Goal: find the strain along [010] under uniaxial stress that gives HfTiSi2 (P2_1/m) a mean nearest-neighbour distance of 2.5363 Å, to within 0.0010 Å. Each run is a PET-OMat-S calculation in UPET. We can only run the calculations at -1, 0, +1 and +2 %.

A first calculation at +1 % returns 2.5438 Å.

The value so far is too high. Since stretching a crystal usually moves its atoms apart, the next setting is -1 %. It gives 2.5299 Å.

A straight line through the last two points gives about -0.1 %. The nearest available setting is 0 %. It yields 2.5365 Å.

The value is close enough. The search ends after three runs.